## Setting biaxial strain in the (001) plane to obtain a target volume per atom for Si3GeC2 (I-4m2)

Runs with PBEsol in VASP were made to find the biaxial strain in the (001) plane at which Si3GeC2 (I-4m2) had a volume per atom of 12.522 Å³, within 0.030 Å³. Only the settings -4.5, -3, -1.5 and 0 % were available for the runs.

The first run, at 0 %, gave 13.107 Å³.
The current value was too high, and stretching a crystal usually gives it more volume. Accordingly, −3 % was chosen as the next setting. Its run gave 12.645 Å³.
From the last two runs, a linear estimate placed the target near −3.8 %. The nearest available setting, −4.5 %, gave 12.505 Å³.
This met the target: at −4.5 % the value was 12.505 Å³, after three runs in total.